**Screening crystals of space group I4_1/amd for a target basal-plane phonon-limited resistivity at 300 K**

This search looks for a crystal with a basal-plane phonon-limited resistivity at 300 K of 12.2 μΩ cm, within 1.0 μΩ cm, among 8 crystals of space group I4_1/amd. Each candidate is calculated separately with PBEsol as implemented in the unnamed plane-wave code. The table below lists the Fermi velocity of each candidate, taken from earlier calculations.

```
candidate,mean Fermi velocity (×10⁵ m/s)
NbAl,4.37
CuPt,2.86
AgPt,3.27
TiAl,3.08
LiAg,8.88
Sn,12.92
Si,12.84
PtRh,3.81
```

For crystals of space group I4_1/amd, earlier results indicate that the basal-plane phonon-limited resistivity at 300 K is mostly lower where the Fermi velocity is higher. This trend is used to select the next candidate.

1. TiAl is calculated first. Its basal-plane phonon-limited resistivity at 300 K is 31.5 μΩ cm.
2. Since the value exceeds the target, the search moves to a higher Fermi velocity and takes LiAg (8.88 ×10⁵ m/s). Its result is 7.4 μΩ cm.
3. With the value too low, the next choice is PtRh, whose Fermi velocity of 3.81 ×10⁵ m/s is lower. The calculation gives 7.0 μΩ cm.
4. Against the rule of thumb, PtRh lies further from the target than the previous candidate. The Fermi velocity is therefore not the only factor, and the search goes on. As the result lies below the target, AgPt is chosen next for its lower Fermi velocity of 3.27 ×10⁵ m/s. It yields 12.2 μΩ cm.

This meets the target within the tolerance, and the crystal sought is thus identified.